Mean nearest-neighbour distance of ZrSnPb2O6 (P4/mmm) as a function of pressure

Search over pressure for ZrSnPb2O6 (P4/mmm). Target mean nearest-neighbour distance: 2.178 Å ± 0.003 Å. Method LDA, program VASP. Runs are possible only at 0, 4, 8 and 16 GPa.

The first calculation, at 0 GPa, returns 2.194 Å.

As pressure usually brings the atoms closer together, a value that is too high calls for a step toward 4 GPa. That run gives 2.179 Å.

The target is met within tolerance after two runs. No further runs.